Among 16 crystals with the cubic perovskite structure, we look for one with an elastic constant C44 of 79.9 GPa, to within 4.0 GPa. Candidates are calculated one after another with LAK in VASP.

The volume per atom of every candidate is already known from earlier calculations. The table lists these values.

```
candidate,volume per atom (Å³)
KPbCl3,36.9
SrHfS3,24.8
CaSnO3,13.1
MgSnO3,12.8
SnPbO3,13.8
TiGeO3,11.9
SrHfSe3,28.7
SrTiO3,12.3
PbZrO3,14.7
SrZrO3,14.6
LiSrH3,11.1
SrHfO3,14.1
SrPbO3,15.6
ZrGeO3,14.3
SrSnO3,13.6
KHgCl3,30.3
```

Earlier results for crystals with the cubic perovskite structure show that those with a larger volume per atom mostly have a lower elastic constant C44. This guides the choice of the next candidate.

Starting with SrTiO3, the elastic constant C44 comes out as 108.9 GPa. The value exceeds the target. A crystal with a larger volume per atom is next, PbZrO3 with 14.7 Å³, and it gives 71.0 GPa. Joining the last two results by a straight line gives a volume per atom of about 14.1 Å³. Among those left, SrHfO3, at 14.1 Å³, is nearest. Its result is 90.4 GPa. Too high, so we move to a larger volume per atom. For SrZrO3, with 14.6 Å³, the result is 79.2 GPa. This is the crystal sought. It was found after four runs.